## Selecting one of the crystals of space group Cmcm by its formation energy

The search covers 13 crystals of space group Cmcm. The goal is a formation energy of −2.14 eV/atom, within 0.10 eV/atom. Each candidate is calculated in turn with PBEsol in VASP. The candidates and their mean nearest-neighbour distances from earlier calculations are listed in the table.

```
candidate	mean nearest-neighbour distance (Å)
Ta3GeN	2.2485
YSi	2.7035
Li2CrO4	1.7486
Li2CuP	2.3928
Fe3NiB2	2.1093
TiFeO3	1.9912
CaSb2	3.1054
RbBF4	1.6452
Cs2LiTe3	3.1524
CdAgAsO4	1.8676
MgTi2O5	1.8874
LaMnSi2	2.5384
MgMoO4	1.8134
```

Earlier results for crystals of space group Cmcm show that a larger mean nearest-neighbour distance mostly goes with a higher formation energy. This guides the choice among the candidates.

The first candidate is MgMoO4. Its formation energy comes out at −2.37 eV/atom. That is too low. The next candidate has a larger mean nearest-neighbour distance. It is MgTi2O5, at 1.8874 Å, and it gives −3.11 eV/atom. Against the rule of thumb, MgTi2O5 moved the result further from the target. The mean nearest-neighbour distance alone does not settle it. The search continues. To raise the result, a candidate with a larger mean nearest-neighbour distance is needed. Li2CuP, at 2.3928 Å, gives −0.53 eV/atom. By a straight line through the last two results, the target lies near a mean nearest-neighbour distance of 2.0774 Å. Fe3NiB2 comes closest among the rest (2.1093 Å) and gives −0.34 eV/atom. The rule of thumb fails for Fe3NiB2, since the result moved away from the target. More than the mean nearest-neighbour distance plays a role. The search goes on. To lower the result, TiFeO3 is taken next, with a smaller mean nearest-neighbour distance of 1.9912 Å. It gives −2.17 eV/atom. This is the crystal sought. The search took five runs.